### Matching a set work function within a group of films with (10-10) faces that contain lead

Search over 12 films with (10-10) faces that contain lead for a work function of 4.162 eV within 0.040 eV. Method: PBEsol in VASP 6.6.1, one candidate per run.

The table lists the mean nearest-neighbour distance of every candidate, as known from earlier calculations.

| candidate | crystal structure | film | mean nearest-neighbour distance (Å) |
|---|---|---|---|
| SnPb2Te2Se(10-10) | P-3m1 | 3.8 Å | 2.905 |
| CaCdPb(10-10) | P-62m | 20.0 Å | 3.065 |
| Fe5Ge3Pb2(10-10) | – | 7 Å, Pb at the surface | 2.446 |
| RhPb(10-10) | P6/mmm | 11.4 Å | 2.730 |
| Rh7Ge2Pb5(10-10) | – | 11 Å, Ge at the surface | 2.590 |
| Mg5Pb(10-10) | P-62m | 14.5 Å | 3.134 |
| La2CdPd4Pb(10-10) | P-3m1 | 12.1 Å | 2.786 |
| Rh7Sn2Pb5(10-10) | – | 11 Å, Sn at the surface | 2.693 |
| Pb5Sb(10-10) | R32 | 3.4 Å | 3.203 |
| Rh7Si2Pb5(10-10) | – | 11 Å, Si at the surface | 2.539 |
| Mg2Pb(10-10) | CdI2 type | 8.8 Å | 3.074 |
| Mg10CdPb(10-10) | P-62m | 4.8 Å | 3.084 |

The choice is guided by earlier results for films with (10-10) faces that contain lead: a larger mean nearest-neighbour distance mostly means a smaller work function.

The first candidate is CaCdPb(10-10), with a work function of 3.257 eV. Too low, hence Fe5Ge3Pb2(10-10), with mean nearest-neighbour distance 2.446 Å, which is smaller. It gives 4.183 eV. This crystal is therefore the answer, found after two runs.